### Dependence of the volume per atom of TiCrC2 (R-3m) on biaxial strain in the (11-20) plane

Calculations with PET-OMAD-S in UPET 0.3.1 serve to find the biaxial strain in the (11-20) plane that brings the volume per atom of TiCrC2 (R-3m) to 9.131 Å³, to within 0.020 Å³. Calculations are available only at -1.5, -0.75, 0, +0.75 and +1.5 %, so the answer must be chosen from these settings.

A first calculation at 0 % yields 8.948 Å³. The value so far is too low. Since stretching a crystal usually gives it more volume, the next run uses +0.75 %, which gives 9.045 Å³. A straight line through the last two runs reaches the target near +1.41 %. The nearest available setting, +1.5 %, gives 9.139 Å³. The result is within the tolerance, which ends the search after three runs.